## Screening crystals that contain indium for a target band gap

Which of 12 crystals that contain indium has a band gap of 0.884 eV, within 0.080 eV? We calculated the band gap with LAK in VASP, one candidate at a time.

As a starting point, the table below lists the mean nearest-neighbour distance of each candidate as obtained in earlier calculations.

\begin{tabular}{lrr}
\hline
candidate & structure & mean nearest-neighbour distance (Å) \\
\hline
Ga2InBN4 & Pm & 1.788 \\
Al2GaInN4 & Cm & 1.936 \\
In2AsN & P-4m2 & 2.369 \\
AlIn3As4 & P-43m & 2.578 \\
LiInSi & half-Heusler & 2.729 \\
InAlN2 & Pmn2\_1 & 1.956 \\
Ga2InB2As5 & I-4m2 & 2.325 \\
In2Pd3 & R-3m & 2.777 \\
In3As2P & P3m1 & 2.641 \\
In4As3N & P-43m & 2.435 \\
YAl2Ga2InN6 & C2 & 1.993 \\
GaIn3As3P & Pmm2 & 2.592 \\
\hline
\end{tabular}

The choice of candidates was guided by earlier results for crystals that contain indium, in which a larger mean nearest-neighbour distance mostly goes with a smaller band gap.

1. The first candidate, Al2GaInN4, gives a band gap of 2.424 eV.
2. As the result exceeds the target, we turned to a crystal with a larger mean nearest-neighbour distance, namely AlIn3As4 (2.578 Å), which yields 0.811 eV.

As this value matches the target within the tolerance, the search ends with this crystal, after two runs in total.